### A wanted band gap within a set of films that contain scandium

Which of these 15 films that contain scandium has a band gap of 3.489 eV, within 0.080 eV? We calculate the band gap with PBE in VASP, one candidate at a time.

The table below lists the mean nearest-neighbour distance of each candidate, taken from earlier calculations.

```
candidate	crystal structure	film	mean nearest-neighbour distance (Å)
ScInN2(11-20)	R-3m	6.6 Å	2.134
Sc2Al2InN5(110)	C2/m	8.8 Å	1.976
ScInO3(10-10)	P6_3/mmc	12.0 Å	2.084
YSc4N5(001)	I4/m	6.9 Å	2.224
Sc2AlN3(10-10)	P-3m1	8.1 Å	2.010
ScGaN2(11-20)	P3m1	6.8 Å	1.945
ScSb(001)	rock salt	11.8 Å	2.906
ScGaO3(100)	C2/m	6.3 Å	1.901
Sc3Al2N5(010)	Immm	6.6 Å	2.118
Sc2Al3GaN6(100)	C2/m	4.5 Å	2.010
ScAl2GaN4(110)	P4mm	6.4 Å	2.021
ScNi2Si2(100)	I4/mmm	5.7 Å	2.356
Sc2Pt3Si2(010)	Pbam	13.1 Å	2.549
ScN(001)	rock salt	15.8 Å	2.223
ScCuS2(11-20)	P3m1	9.4 Å	2.330
```

The search is guided by a trend seen in earlier results for films that contain scandium, where a larger mean nearest-neighbour distance mostly goes with a smaller band gap.

Our first calculation is for Sc2Al2InN5(110), with a result of 0.627 eV.

We fell short, so next comes ScGaO3(100), whose mean nearest-neighbour distance of 1.901 Å is smaller. Its result is 3.528 eV.

This crystal is the one we were looking for, since its result lies within the tolerance of the target.